The task is to find which of 10 crystals that contain tungsten has an effective electron mass of 1.96 mₑ, to within 0.06 mₑ. The effective electron mass is calculated for one candidate at a time with r2SCAN in VASP 6.6.1. Earlier calculations give the following values of minimum direct gap for the candidates.

```
candidate	minimum direct gap (eV)
WTeO6 (P2_1)	2.18
ZnCdW2O8 (P2)	3.39
WSnO4 (P2_13)	3.87
WPb3BrClO5 (Cmcm)	3.00
WS3 (P4/ncc)	1.12
WSnO5 (Pmn2_1)	1.51
Sr3WO6 (R-3)	3.65
Ba2WTeO8 (I-4)	3.84
HfWO5 (I4mm)	1.95
WPbO4 (I4_1/a)	3.68
```

In crystals that contain tungsten, earlier calculations show the effective electron mass tending to be larger when the minimum direct gap is larger. Candidates are chosen with this in mind.

The first candidate is WPb3BrClO5, with an effective electron mass of 1.87 mₑ. The value falls short of the target. We therefore moved to ZnCdW2O8, whose minimum direct gap is larger at 3.39 eV, and obtained 1.96 mₑ. That identifies the crystal sought. The search is complete after two runs.